**Value of pressure giving a required lattice parameter a for Co2Pt3Si10 (I4/mmm)**

Sought: the pressure at which Co2Pt3Si10 (I4/mmm) has a lattice parameter a of 3.8141 Å, within 0.0020 Å. Calculated with r2SCAN in VASP. The settings open to calculation are 0, 1.5, 3, 4.5 and 6 GPa, and no others.

The search starts at 3 GPa, with a result of 3.8360 Å.

The value so far is too high. Since pressure usually shortens the lattice parameters, the next run uses 4.5 GPa, which gives 3.8245 Å.

A linear estimate through the last two results gives about 5.9 GPa. Nearest available is 6 GPa: 3.8133 Å.

The result is within the tolerance, and the search stops.

All runs described above are listed below in the order in which they were made.

| pressure (GPa) | a (Å) |
|---|---|
| 3 | 3.8360 |
| 4.5 | 3.8245 |
| 6 | 3.8133 |